We want to find the biaxial strain in the (0001) plane at which AlGa4InP6 (R3) has an in-plane stress of -1.81 GPa, give or take 0.40 GPa. To find it, we run PBEsol calculations in the unnamed plane-wave code. The available settings are limited to -2, -1, +1 and +2 %.

We start at +2 % and get 3.42 GPa. Our current value is too high, and more stretching needs more tensile stress. The search therefore moves to -1 %, which gives -1.93 GPa. This lies within the tolerance around the target of -1.81 GPa, and the search stops after two runs. An interpolation between the runs puts exactly -1.81 GPa at about -0.93 %.